The biaxial strain in the (0001) plane is varied until the calculated in-plane stress of Li2ZrN2 (P-3m1) comes within 0.70 GPa of 6.75 GPa. All runs use LDA in VASP. The admissible settings for a run are limited to -1.6, -0.8, +0.8 and +1.6 %.

Starting at −0.8 %, the calculation gives −3.48 GPa.

At this stage the result was too low. It is known that more stretching needs more tensile stress. Accordingly, the search moved to +1.6 %, where the calculated value was 6.39 GPa. This satisfies the tolerance. In total the search comprised two runs.